### Search over pressure for a chosen maximum zone-centre phonon frequency without LO shift of ScAlP2 (P3m1)

The maximum zone-centre phonon frequency without LO shift of ScAlP2 (P3m1) depends on the pressure, and PBE runs in VASP are used to find where it reaches 393.52 cm⁻¹, within 1.00 cm⁻¹. The workflow accepts 0, 1, 2 and 4 GPa as settings and no others.

The initial run is made at 0 GPa and gives 380.21 cm⁻¹. With the first run at an end of the range and its value too low, only one direction is left to explore. The workflow continues with 1 GPa: 387.31 cm⁻¹. The linear estimate from the last two runs is about 1.9 GPa. The run at 2 GPa, the closest available setting, gives 394.14 cm⁻¹. With this result inside the tolerance, the workflow finishes after three runs.